The strain along [0001] under uniaxial stress at which Cd2SeS (P3m1) reaches a chosen transverse strain

The task is to find the strain along [0001] under uniaxial stress at which the transverse strain of Cd2SeS (P3m1) reaches 0.49 %, within 0.05 %. We answer it with PET-OMAD-S calculations in UPET 0.3.1. Here the available settings are -1.5, -0.75, +0.75 and +1.5 %, and results exist for no others.

Starting at +0.75 %, the result is −0.23 %. As the value we have is too low, we use the fact that a crystal that is stretched in one direction usually shrinks across it to decide where to go next. This points to −1.5 %, for which the calculation gives 0.51 %.

This meets the target of 0.49 % within the tolerance, which ends the search. Interpolating between the runs, we estimate that a value of exactly 0.49 % would lie at about −1.439 %.